# Volume per atom across crystals that contain palladium

This entry looks for a volume per atom of 12.99 Å³, to within 0.40 Å³, among 11 crystals that contain palladium, calculating one candidate at a time with PBEsol in VASP 6.6.1.

The mean atomic mass of each candidate is already known and is listed below.

```
candidate              mean atomic mass (u)
Al2PdPt (P4/mmm)                      88.87
Fe6Co5Pd (Pmmm)                       61.35
Co4Pd (I4/mmm)                        68.43
Lu2Pd2Sn (P4/mbm)                    136.30
In2Co3Cu3Ag3Pd (P3m1)                 85.59
LiPdRhBi (F-43m)                     106.31
VNi2PdGe2 (P4mm)                      70.00
NiPdP (P-62m)                         65.36
FePdTe2Se2 (P2/m)                     95.90
Mn2CdPdSb2 (R3m)                      95.37
CuAgPd2 (Heusler)                     96.06
```

Among crystals that contain palladium, a higher mean atomic mass has mostly gone with a larger volume per atom in earlier results, so the choice is made with that in mind.

For Fe6Co5Pd, the first candidate, the calculated volume per atom is 11.38 Å³. With the value too low, VNi2PdGe2 comes next for its higher mean atomic mass of 70.00 u, and it gives 13.12 Å³. Found it. This crystal meets the tolerance after two runs.